At which share of Zr replaced by Hf does the lattice parameter a of ZrN (NiAs type) reach 3.1820 Å, within 0.0006 Å? r2SCAN calculations in VASP are used to find out. Runs are available only at 0, 5.56, 12.5 and 25 %.

The search starts at 12.5 %, where the value is 3.1802 Å. Below target. A second point at 0 % is needed to see the direction and gives 3.1871 Å.

The target lies between the results at 0 % and 12.5 %, so the next run is at 5.56 %, which gives 3.1830 Å. The search ends without a match. Results for 5.56 % and 12.5 %, adjacent settings, lie on either side of 3.1820 Å, both outside the tolerance. The nearest is 5.56 % at 3.1830 Å. Interpolating linearly gives about 8.0 %.